# A search of films that contain sulfur for a chosen ionisation energy

This entry searches 13 films that contain sulfur for one whose ionisation energy is 5.045 eV to within 0.050 eV. Candidates are calculated one after another with LDA, using CP2K 2026.2. Earlier calculations give the band gap of each candidate, as listed in the table below.

```
candidate,crystal structure,film,band gap (eV)
TiSnS4(110),Imma,5.0 Å,0.635
Pb2SeS(11-20),R3m,8.4 Å,1.000
SnPb2S3(100),Immm,8.3 Å,0.870
BiSbTe2S(010),Pm,10.5 Å,0.404
SnS(010),Pnma,4.0 Å,1.046
KSClO3(001),–,"7 Å, S at the surface",2.180
ZnS(10-10),wurtzite,13.1 Å,2.211
Ge3TeSeS(010),Cm,5.9 Å,0.671
Al2CS(11-20),R3m,6.9 Å,1.058
ZrSO(001),P2_13,8.5 Å,1.911
Cd3Se2S(10-10),–,"11 Å, S at the surface",1.166
Sc2GeS4(100),I-4m2,7.8 Å,0.477
K3S2Cl3O7(010),–,"8 Å, S at the surface",3.342
```

The choice is guided by earlier results for films that contain sulfur, in which the band gap and the ionisation energy mostly rise together.

Starting with TiSnS4(110), the calculation gives 6.062 eV. To bring the result down, a crystal with a smaller band gap is needed, and BiSbTe2S(010), with a band gap of 0.404 eV, gives 5.042 eV. This meets the target of 5.045 eV within the tolerance, so this crystal is the match, after two runs.